Using PBEsol in VASP 6.6.1, we search for the strain along [001] under uniaxial stress that gives Si6GeC5 (Cm) a volume per atom of 11.61 Å³, within 0.01 Å³. The choice is limited to -1.6, -0.8, 0, +0.8 and +1.6 %, because runs were possible only at these settings.

The search begins at +1.6 %, and the result there is 11.73 Å³. Up to this point the value was too high. It is known that stretching a crystal usually gives it more volume, so the search moved to 0 % and obtained 11.65 Å³. A linear estimate from the last two runs puts the target at about -0.80 %, so the next run is at -0.8 %, the nearest setting available. It gives 11.61 Å³. This meets the target within the tolerance, which ended the search.

The following table gives every run from this section in the order of calculation.

```
strain (%)  volume per atom (Å³)
1.6                        11.73
0                          11.65
-0.8                       11.61
```